A formation energy of −0.15 eV/atom, within 0.02 eV/atom, is the target of this search among 11 crystals that contain molybdenum. For each candidate, the formation energy is obtained from a separate PBEsol calculation in the unnamed code. For each candidate, the volume per atom obtained in earlier calculations is shown below.

| candidate | structure | volume per atom (Å³) |
|---|---|---|
| Ta2Mo2CN | I-4m2 | 12.6 |
| ZrMo | CsCl type | 18.0 |
| Ti3Mn4Mo | Fmmm | 12.7 |
| NiMo | R-3m | 13.0 |
| Sr2CaMoO6 | I4/m | 13.5 |
| NbWMo2 | P4/mmm | 15.9 |
| W2MoSi4Ge2 | Fmm2 | 13.9 |
| TiMoSi | P3m1 | 15.5 |
| NbMo3N4 | P4/mmm | 10.0 |
| Zr3Mo2 | R-3m | 19.0 |
| TaWMo | I4mm | 16.1 |

For crystals that contain molybdenum, it is known from earlier results that a larger volume per atom is mostly accompanied by a higher formation energy. This trend is used to select the next candidate.

The first candidate is ZrMo, for which a formation energy of 0.07 eV/atom is obtained. A smaller volume per atom is sought in the next candidate because the last result lies above the target. This leads to TaWMo, with 16.1 Å³, which gives −0.15 eV/atom. This crystal is therefore accepted as the one looked for, and the search is concluded.